From 10 crystals of space group I-4, a crystal with a bulk modulus of 70.03 GPa, within 2.00 GPa, was sought. Each candidate was calculated individually with WC in SIESTA. The formation energy of each candidate, known from earlier calculations, is listed below.

```
candidate   formation energy (eV/atom)
Al2CuAuSe4                      −0.480
MgCdSi2As4                      −0.203
MgHgSn2As4                      −0.153
GaInHgTe4                       −0.272
AlGaAg2Te4                      −0.200
ZnCdSn2Sb4                       0.051
ZnCu2SiS4                       −0.663
InTlAg2S4                       −0.336
MgHgPb2As4                       0.005
Li2LuYF8                        −3.873
```

Candidates were selected using the trend found earlier for crystals of space group I-4: a higher formation energy mostly came with a lower bulk modulus.

A first calculation for Li2LuYF8 yielded a bulk modulus of 86.50 GPa. The value was above the target. A crystal with a higher formation energy, ZnCu2SiS4 at −0.663 eV/atom, was calculated next and yielded 96.12 GPa. For ZnCu2SiS4, the value moved away from the target in spite of the rule of thumb. Other factors besides the formation energy evidently played a role, and further candidates were calculated. As the last result was too high, the search moved to a higher formation energy and took ZnCdSn2Sb4 (0.051 eV/atom), giving 44.15 GPa. According to a linear estimate, the target corresponded to a formation energy of about −0.305 eV/atom. The next candidate was InTlAg2S4 (−0.336 eV/atom), which gave 62.30 GPa. Fitting a straight line to the last two points gave a formation energy of roughly −0.501 eV/atom for the target. The candidate nearest to this, Al2CuAuSe4 (−0.480 eV/atom), gave 70.14 GPa. This crystal met the requirement, and the search ended after five runs.